There are 13 crystals of space group P6_3mc. We need one with a mean nearest-neighbour distance of 2.3665 Å within 0.0300 Å. Each candidate is run separately with PET-OMat-S+D3(BJ) in UPET. Known mean atomic mass for all candidates:

| candidate | mean atomic mass (u) |
|---|---|
| GaSe | 74.3 |
| HfSiC2 | 57.6 |
| InS | 73.4 |
| SiSnC2 | 42.7 |
| CsHgBr3 | 114.6 |
| Hg3AsSe3SI | 119.2 |
| MgZnSe2 | 61.9 |
| AlS | 29.5 |
| Ga2TeSe | 86.5 |
| TiGeC2 | 36.1 |
| HgSe | 139.8 |
| SiPbC2 | 64.8 |
| Al2SeS | 41.2 |

Earlier results on crystals of space group P6_3mc are used here. In that group, the mean nearest-neighbour distance is mostly larger where the mean atomic mass is higher.

1. Start: HgSe, with a mean nearest-neighbour distance of 2.6759 Å.
2. The result is above target. We move to a lower mean atomic mass and pick CsHgBr3 (114.6 u). Result: 3.0493 Å.
3. The run on CsHgBr3 did not follow the mean atomic mass trend. The result moved away from the target. The search goes on. Since the result is too high, I moved to a crystal with a lower mean atomic mass, namely Al2SeS (41.2 u), which gives 2.3843 Å.

This crystal fits the target 2.3665 Å. The search ends here, after three runs.